We want the share of As replaced by Ge at which the lattice parameter a of AlGa2SbAs2 (Cm) reaches 13.679 Å, within 0.001 Å. PET-MAD-S 1.6 calculations in UPET answer this. The runs exist for 0, 8.33, 12.5 and 25 %, and for no other settings.

We begin with 25 %. This gives 13.683 Å.

The first run used a setting at one end of the range and gave a value that is too high. Only settings on one side remain. The next run therefore uses 8.33 %, which gives 13.676 Å.

The last two runs give a linear estimate of about 15.5 %. We choose 12.5 %, the closest setting, and find 13.680 Å.

We are within the tolerance now, and the search stops after three runs.